## Matching a target Young's modulus within crystals that contain gallium

Using MACE-MPA-0 in MACE 0.3.16, I calculate the Young's modulus of one candidate at a time, looking among 10 crystals that contain gallium for a value of 275.2 GPa within 8.0 GPa.

I start from the volumes per atom of the candidates, which earlier calculations provide:

| candidate | structure | volume per atom (Å³) |
|---|---|---|
| Cs2LiGaI6 | P4/mmm | 43.850 |
| Ga2Fe3Co3Rh2 | P4mm | 12.643 |
| Al5GaN6 | P31m | 10.847 |
| Ga2In4Sb2AsP3 | Cm | 27.886 |
| LiGaSe2 | I-42d | 24.188 |
| AlGa2N3 | P3m1 | 11.349 |
| GaRu3Ge2 | P6/mmm | 16.864 |
| VGaC2 | P6_3mc | 12.076 |
| Al5Ga5As2C6 | P3m1 | 14.078 |
| ScGaInN3 | Cm | 14.012 |

Among crystals that contain gallium, a larger volume per atom has mostly gone with a lower Young's modulus in earlier results. This guides which candidate I try next. The search begins with GaRu3Ge2, with a Young's modulus of 132.3 GPa. Too low. I pick Al5GaN6, with a smaller volume per atom of 10.847 Å³, and get 270.2 GPa. It matches the target of 275.2 GPa, and I stop after two runs.